### Finding the strain along [001] under uniaxial stress at which PbGeO3 (cubic perovskite) has the desired transverse strain

For PbGeO3 (cubic perovskite), the strain along [001] under uniaxial stress is sought at which the transverse strain equals 0.637 % to within 0.060 %. The calculations use PBEsol in GPAW. The available settings are limited to -2, -1, +1 and +2 %, and no runs can be made at other values.

The first run, at +1 %, gives -0.292 %. It is known that a crystal that is stretched in one direction usually shrinks across it. With the current value too low, this points to -1 % as the next setting, which gives 0.308 %. By a linear estimate from the last two runs, the target lies near -2.1 %. The closest available setting, -2 %, gives 0.620 %. This is within the tolerance, and the search ends here.